For Al2SbP (R3m) I looked for the pressure that gives a mean nearest-neighbour distance of 2.4457 Å, accepting a deviation of up to 0.0010 Å. The calculations were done with MACE-MPA-0 in MACE. Only the following settings can be run: 0, 0.5, 1 and 2 GPa.

At 0 GPa the result is 2.4516 Å.
It is known that pressure usually brings the atoms closer together. The value I have is too high, so I stepped to 1 GPa on the appropriate side and obtained 2.4404 Å.
From the last two runs, a linear estimate points to about 0.53 GPa, so I chose 0.5 GPa as the nearest available setting. It gives 2.4459 Å.
This is close enough to the target of 2.4457 Å, and the search ends after three runs.